We determine, with PBE calculations in GPAW 26.7.0, the share of Se replaced by Br that brings the film height of SnSe2 (sheet) to 3.382 Å within 0.003 Å. Calculations are available only at 0, 4.17, 7.14 and 12.5 %.

At 12.5 %, the first run yields 3.459 Å. Settings on only one side remain after the first run, at an extreme setting, returned a value that is too high. Running 4.17 % next gives 3.380 Å. This meets the target of 3.382 Å within the tolerance, and no further runs are needed. Exactly 3.382 Å would require about 4.38 %, as interpolation between the runs shows.